The task is to find, among 8 crystals of two elements, one with a density of 2.6 g/cm³, give or take 0.4 g/cm³. Candidates are calculated one by one with BLYP+D4 in the unnamed plane-wave code. The candidates and their known values of mean atomic mass are these:

\begin{tabular}{lrr}
\hline
candidate & structure & mean atomic mass (u) \\
\hline
WC & WC type & 98 \\
ZrB2 & P6/mmm & 38 \\
BN & P6\_3/mmc & 12 \\
AlSn & WC type & 73 \\
TiTe2 & CdI2 type & 101 \\
HfN & rock salt & 96 \\
PbSe & CsCl type & 143 \\
GaP & zinc blende & 50 \\
\hline
\end{tabular}

Looking at earlier results for crystals of two elements, a higher mean atomic mass generally comes with a higher density. This trend, limited to crystals of two elements, shapes the search.

The search opens with WC, and the result is 15.5 g/cm³. To bring the value down, the next choice has a lower mean atomic mass: BN, at 12 u, giving 2.4 g/cm³. This crystal is the one the search set out to find.